# The pressure that brings ZrIn2PbO6 (R32) to a chosen mean nearest-neighbour distance

At what pressure does the mean nearest-neighbour distance of ZrIn2PbO6 (R32) reach 2.089 Å, within 0.001 Å? Calculations with PBE in GPAW 26.7.0 answer the question. Runs were possible at a fixed set of values, namely 0, 1.5, 3 and 4.5 GPa.

The search begins at 0 GPa, which gives 2.097 Å. The result is too high. Basic physics says that pressure usually brings the atoms closer together. This makes 1.5 GPa the sensible next setting. It returns 2.093 Å.

Following a straight line through the last two points leads to about 3.0 GPa. The nearest setting on offer is 3 GPa, and it yields 2.089 Å. That counts as a match for 2.089 Å. The search stops after three runs.